**Adjusting the strain along a shortest lattice vector under uniaxial stress to obtain a chosen effective electron mass for Mo2SeS3 (single layer)**

This part of the report searches for the strain along a shortest lattice vector under uniaxial stress that gives Mo2SeS3 (single layer) an effective electron mass of 0.483 mₑ, within 0.007 mₑ, based on calculations with PBEsol in GPAW 26.7.0. Only the settings -1.2, 0, +1.2 and +2.4 % were available for the runs.

A first run was made at 0 % and gave 0.525 mₑ. This value is higher than the target, and to find out which way to go a second run was made at +2.4 %, which gives 0.460 mₑ. A straight line through the last two runs reaches the target at about +1.6 %, so the next run was made at the nearest available setting, +1.2 %, which gives 0.483 mₑ. As this falls within the allowed deviation from 0.483 mₑ, the search stopped here, having taken three runs in total.